Among 9 films that contain niobium, one with a work function of 4.34 eV, within 0.04 eV, is sought. Each candidate gets a separate r2SCAN calculation in VASP. The mean nearest-neighbour distance of every candidate is known from earlier calculations:

| candidate | crystal structure | film | mean nearest-neighbour distance (Å) |
|---|---|---|---|
| TaNbC2(010) | C2/m | 7.9 Å | 2.141 |
| NbP2(100) | C2/m | 7.7 Å | 2.380 |
| TaNbCN(11-20) | P3m1 | 7.5 Å | 2.095 |
| HfTaNbC3(010) | Imm2 | 9.0 Å | 2.168 |
| TaNb3As2P2(010) | Cm | 6.8 Å | 2.478 |
| NbW3(010) | Cmmm | 6.8 Å | 2.727 |
| NbW4(110) | I4/mmm | 9.0 Å | 2.681 |
| Nb2CN(100) | Imm2 | 8.9 Å | 2.144 |
| NbAl6W(010) | C2/m | 9.7 Å | 2.654 |

The choice draws on earlier results for films that contain niobium: there, a larger mean nearest-neighbour distance usually comes with a larger work function.

For TaNb3As2P2(010), the first candidate, the work function comes out as 4.78 eV. Above the target. Next is HfTaNbC3(010), whose mean nearest-neighbour distance is smaller at 2.168 Å, giving 3.38 eV. Drawing a straight line through the two latest points gives a mean nearest-neighbour distance near 2.381 Å, so NbP2(100) (2.380 Å) is next. It gives 3.79 eV. After three runs, the search stops without a result. The results and the search rule place the wanted mean nearest-neighbour distance between 2.380 Å and 2.478 Å. None of the untried candidates lies in this interval. The nearest value came from TaNb3As2P2(010): 4.78 eV.